**Crystals of space group P4/mmm: selection by density of states near the Fermi level**

The aim is to find, among 11 crystals of space group P4/mmm, one with a density of states near the Fermi level of 0.7 states/eV per atom to within 0.1 states/eV per atom. Candidates are calculated one after another using WC in SIESTA. For the relaxation of the structures, which was done first, PBEsol was used.

For all candidates, the mean atomic mass is known already, as listed here.

```json
[
  {"candidate": "TiNbRu2", "mean atomic mass (u)": 85.73},
  {"candidate": "CoNiSi4", "mean atomic mass (u)": 38.33},
  {"candidate": "NiCu2Ru", "mean atomic mass (u)": 71.71},
  {"candidate": "Ba2TiFeO6", "mean atomic mass (u)": 47.44},
  {"candidate": "Al4Ni3Pt", "mean atomic mass (u)": 59.89},
  {"candidate": "HfWO4", "mean atomic mass (u)": 71.05},
  {"candidate": "Co2Ag", "mean atomic mass (u)": 75.25},
  {"candidate": "V2FeRu", "mean atomic mass (u)": 64.70},
  {"candidate": "Sr2TiFeO6", "mean atomic mass (u)": 37.49},
  {"candidate": "NiPt2Ru", "mean atomic mass (u)": 137.48},
  {"candidate": "Ca2TiFeO6", "mean atomic mass (u)": 27.99}
]
```

For crystals of space group P4/mmm, earlier results indicate that the density of states near the Fermi level is mostly higher where the mean atomic mass is higher. This trend guides the choice. For the first candidate, NiCu2Ru, the density of states near the Fermi level comes out as 1.4 states/eV per atom. Because the last result is too high, Sr2TiFeO6 is chosen next for its lower mean atomic mass, 37.49 u. It yields 0.2 states/eV per atom. Joining the last two results by a straight line gives a mean atomic mass of roughly 51.75 u for the target. With a mean atomic mass of 47.44 u, Ba2TiFeO6 is the closest of those left, and its result is 0.2 states/eV per atom. The value is below the target. Moving to a higher mean atomic mass, the search turns to HfWO4 (71.05 u), which gives 0.7 states/eV per atom. That crystal meets the target of 0.7 states/eV per atom, and the search stops here.